Which of the sheets that contain selenium has the wanted effective electron mass

We look among 13 sheets that contain selenium for one whose effective electron mass is 0.380 mₑ, to within 0.020 mₑ. Each candidate is calculated separately with r2SCAN in VASP. Before these calculations, the structures had been relaxed with PBE+D3(BJ). From earlier calculations, the minimum direct gap of each candidate is already known:

| candidate | form | minimum direct gap (eV) |
|---|---|---|
| As2Se3 | 3 layers | 1.4 |
| HfSeS | 3 layers | 1.8 |
| ZrSe2 | 2 layers | 1.4 |
| Bi2Sb4Te6Se3 | single layer | 1.2 |
| BiSb3Te2Se4 | single layer | 1.3 |
| MgIn2Se4 | single layer | 1.3 |
| Zr2Hf2Se3S5 | single layer | 1.0 |
| SnSe2 | 2 layers | 1.2 |
| Mo2SeS3 | single layer | 1.8 |
| MoSe2 | single layer | 1.7 |
| WMoSe4 | 2 layers | 1.5 |
| GeSn2Se6 | 2 layers | 0.8 |
| SnSeS | single layer | 1.7 |

Among sheets that contain selenium, a larger minimum direct gap has mostly gone with a larger effective electron mass in earlier results, so the search uses that.

1. First candidate: MoSe2. Its effective electron mass comes out at 0.559 mₑ.
2. Too high. So next a crystal with a smaller minimum direct gap: ZrSe2, whose minimum direct gap is 1.4 eV. It gives 0.377 mₑ.

That fits, so the search stops with this crystal after two runs.